## SrSnO3 (I4/mcm): setting the median optical transition energy by strain along [110] under uniaxial stress

Target: a median optical transition energy of 9.60 eV for SrSnO3 (I4/mcm), within 0.01 eV. The setting varied is strain along [110] under uniaxial stress, and each run uses r2SCAN in VASP. The choice of setting is confined to -3.6, -2.4, -1.2 and 0 %.

At 0 %, the first result is 9.52 eV.
An extreme setting was tried first and gave too low a value. The remaining options all lie on one side, so -2.4 % comes next: 9.66 eV.
A linear estimate from the last two runs puts the target near -1.4 %. The closest setting available, -1.2 %, gives 9.60 eV.
That is close enough to 9.60 eV, and the search finishes here.